The maximum zone-centre phonon frequency without LO shift of 10 crystals that contain strontium is computed candidate by candidate at the SevenNet-0 level in SevenNet 0.13.0 until a value of 326.40 cm⁻¹ within 30.00 cm⁻¹ is obtained.

The following table lists the candidates together with their volume per atom, taken from earlier calculations.

| candidate | volume per atom (Å³) |
|---|---|
| SrNb2PbO6 (P4/mmm) | 13.7 |
| Ba2SrCaCu4Bi4 (C2/m) | 29.0 |
| Sr3Ta2O8 (R-3m) | 16.3 |
| SrZrRu2O6 (Fm-3m) | 12.1 |
| Ba2SrTi3O9 (P4mm) | 13.2 |
| SrSi2 (P4_132) | 23.6 |
| Sr2HfCrO6 (Fm-3m) | 12.8 |
| SrHf2PbO6 (Amm2) | 14.2 |
| Sr3Sc2TiO9 (P-3m1) | 13.5 |
| Rb2Ba3Sr3 (R3m) | 63.5 |

Among crystals that contain strontium, a lower maximum zone-centre phonon frequency without LO shift has mostly been found together with a larger volume per atom in earlier work. The selection is guided accordingly.

The search begins with Ba2SrTi3O9, for which a maximum zone-centre phonon frequency without LO shift of 810.29 cm⁻¹ is calculated. Since this result is too high, a crystal with a larger volume per atom is selected next: Ba2SrCaCu4Bi4, with 29.0 Å³, which gives 144.79 cm⁻¹. Linear estimation based on the last two results indicates a volume per atom of roughly 24.7 Å³. The candidate nearest to this, SrSi2 at 23.6 Å³, results in 323.39 cm⁻¹. With this value, the target of 326.40 cm⁻¹ is reached, and this crystal was taken as the answer after three runs.